Using VASP with PBEsol, runs for ZrHf2Ti3N6 (Cm) at different values of biaxial strain in the (001) plane are made until the volume per atom comes within 0.030 Å³ of 10.534 Å³. Of all possible settings, only -2, -1, 0, +1 and +2 % can be used in a run.

Starting point +1 % yields 10.671 Å³. Because stretching a crystal usually gives it more volume, a value that is too high means stepping toward -1 %. Result: 10.396 Å³. A straight line through the last two runs reaches the target near 0.0 %. The nearest available setting is 0 %, which gives 10.533 Å³. This meets the tolerance. Search finished.

Every run mentioned above appears in the table below, in run order.

```
strain (%)  volume per atom (Å³)
1                         10.671
-1                        10.396
0                         10.533
```